**A wanted band gap among crystals that contain selenium**

For 11 crystals that contain selenium, a band gap of 2.92 eV is sought, within 0.07 eV. One candidate at a time is calculated, using GLLB-SC in GPAW. For the structures, an earlier relaxation with PBEsol was used.

The mean atomic mass is already known for each candidate. It is listed below.

| candidate | structure | mean atomic mass (u) |
|---|---|---|
| Zn2Cd2Se3S | Fmm2 | 78.07 |
| BiSbSe3 | C2 | 113.53 |
| Zn3CdSe3S | R3m | 72.19 |
| Zn6SeS5 | P3m1 | 52.63 |
| MgZnSe2 | P3m1 | 61.91 |
| Rb2CaHfSe4 | C2/m | 88.17 |
| ZnSe2 | Pa-3 | 74.44 |
| Be4SeS3 | P-43m | 26.40 |
| Zn6TeSeS4 | R3 | 60.59 |
| Al2GaInSe6 | Pm | 71.23 |
| MgCd3Te2Se2 | P3m1 | 96.83 |

Earlier results are available for crystals that contain selenium. They show that those with a higher mean atomic mass mostly have a smaller band gap, and the candidates are chosen accordingly.

The search begins with Be4SeS3. It gives 4.26 eV. The value is too high. The next candidate, MgZnSe2, has a higher mean atomic mass (61.91 u). For it, 2.94 eV is obtained. The target of 2.92 eV is met by this crystal. The search stops here.